Thickness of a film with (001) faces and the band gap of AgCl (rock salt)

Task: find the thickness of a film with (001) faces at which AgCl (rock salt) has a band gap of 1.848 eV (tolerance 0.020 eV). Method: r2SCAN, in VASP 6.6.1. Structures: relaxed with PBEsol before these calculations. Restriction: the setting is limited to 5.4, 10.9, 16.3 and 21.8 Å.

Run 1 (10.9 Å): 1.603 eV. Below the target, with no direction known from a single run. Run 2, at 21.8 Å: 1.470 eV. Away from the target, so the direction is reversed. Run at 5.4 Å: 1.859 eV. This is close enough to the target, and the search ends here after three runs.